# Finding the biaxial strain in the (001) plane that gives NiW (P4/mmm) a target mean nearest-neighbour distance

Calculations with PET-OMat-S in UPET 0.3.1 are used to find out at which biaxial strain in the (001) plane the mean nearest-neighbour distance of NiW (P4/mmm) equals 2.587 Å, to within 0.003 Å. No run can be made at settings other than -3.6, -2.4, -1.2 and 0 %.

Starting at 0 %, the calculation returns 2.655 Å.

A result that is too high can be corrected with a known relation, namely that stretching a crystal usually moves its atoms apart. Following it, the search continues at -1.2 %, which gives 2.650 Å.

The direction was right, and the next run goes further along it, to -2.4 %. The result there is 2.618 Å.

The last two results define a straight line that reaches the target at about -3.6 %. Since the closest setting available is -3.6 %, the next run uses it and gives 2.586 Å.

That is close enough to the target of 2.587 Å, and the search stops after four runs.